### A search over pressure for a given volume per atom in Cd4TeSeS2 (Pm)

To see at which pressure Cd4TeSeS2 (Pm) attains a volume per atom of 26.89 Å³, within 0.05 Å³, we run a sequence of calculations with Stillinger-Weber in LAMMPS. It is worth stating the constraint explicitly: the only settings available for runs are 0, 0.5, 1, 1.5 and 2 GPa.

Starting at 0 GPa, we find 27.65 Å³. The value so far is too high. Since pressure lowers the volume per atom, the next setting should lie on the side this indicates, and so we take 0.5 GPa, which gives 27.40 Å³. The straight line through the two most recent results crosses the target close to 1.52 GPa. So we run at 1.5 GPa, the nearest setting, and get 26.92 Å³. This is within the tolerance, and the search is complete after three runs.